## Locating a crystal with a given surface energy among films with (11-20) faces

Among 12 films with (11-20) faces, we look for one with a surface energy of 0.681 J/m², within 0.080 J/m². Each candidate is calculated in turn, using PBEsol in VASP. From earlier calculations, the candidates have these values of mean nearest-neighbour distance:

```
candidate	crystal structure	film	mean nearest-neighbour distance (Å)
Hf2SN2(11-20)	P6_3/mmc	7.1 Å	2.1572
MgZn2S3(11-20)	P3m1	5.8 Å	2.2888
TaSiC2(11-20)	R3m	6.4 Å	1.8858
Al6Ag(11-20)	R-3	7.5 Å	2.7508
AlGa2SbP2(11-20)	P3m1	6.0 Å	2.3937
Ba2PCl(11-20)	R-3m	4.6 Å	2.9458
TiSi3C4(11-20)	P3m1	6.3 Å	1.8357
ZrWN2(11-20)	P-6m2	3.6 Å	2.0380
In2SbAs(11-20)	R3m	8.9 Å	2.6753
InAgSn(11-20)	P3m1	3.5 Å	2.7236
CaZn2Sb2(11-20)	P-3m1	4.4 Å	2.7241
HfTaCN(11-20)	R3m	9.5 Å	2.1439
```

Among films with (11-20) faces, a larger mean nearest-neighbour distance has mostly gone together with a lower surface energy in earlier results, and we use this to choose. The first candidate is TaSiC2(11-20), with a surface energy of 2.061 J/m². The result lies above the target. We therefore move to AlGa2SbP2(11-20), with a larger mean nearest-neighbour distance of 2.3937 Å, and obtain 0.718 J/m². The search is therefore over: this crystal meets the requirement.